# A target minimum direct gap among crystals that contain gallium

The goal is to find, among 14 crystals that contain gallium, one with a minimum direct gap of 3.690 eV to within 0.100 eV. We compute the minimum direct gap candidate by candidate, using BLYP in SIESTA. Before any of these calculations, the crystal structures had been relaxed with PBE, which is another method.

Each candidate comes with a known mean atomic mass:

| candidate | structure | mean atomic mass (u) |
|---|---|---|
| Ga2InAsP2 | Imm2 | 65.19 |
| GaBO3 | R-3c | 25.71 |
| Sc2AlGaO6 | R3 | 28.26 |
| ScGaIn3N5 | R3m | 52.92 |
| MgAlGaO4 | R3m | 26.43 |
| ScAlGa2O6 | R3 | 30.74 |
| Y2AlGaO6 | R3 | 37.05 |
| ScGaN2 | P3m1 | 35.67 |
| AlGaIn2N4 | Cm | 47.80 |
| GaIn3BN5 | R3m | 49.50 |
| AlGaIn2O6 | R3 | 42.23 |
| YGaIn3N5 | R3m | 57.31 |
| Al4GaAs4P | R3m | 50.83 |
| AlGaIn3N5 | R3m | 51.12 |

Here is what guides the choice: among crystals that contain gallium, a higher mean atomic mass mostly goes with a smaller minimum direct gap, going by earlier results.

Starting with GaIn3BN5, we get a minimum direct gap of 0.279 eV. Below the target. Next is MgAlGaO4, whose mean atomic mass is lower at 26.43 u, giving 2.835 eV. The result lies below the target. The next candidate therefore has a lower mean atomic mass, namely GaBO3 at 25.71 u, and gives 3.690 eV. Here we have it: this crystal is the one we wanted.